# The pressure that brings GeSnO3 (Amm2) to the wanted lattice parameter c

The task is to find the pressure at which GeSnO3 (Amm2) has a lattice parameter c of 5.83 Å, within 0.01 Å. I use AM05 calculations in SIESTA 5.4.2 for it. I can run the calculations at 0, 2.5, 5 and 7.5 GPa and at no other settings.

I start at 0 GPa and get 5.91 Å. So far the value comes out too high. I choose 2.5 GPa next because pressure usually shortens the lattice parameters, and it gives 5.83 Å. So 2.5 GPa does it, with 5.83 Å, after two runs.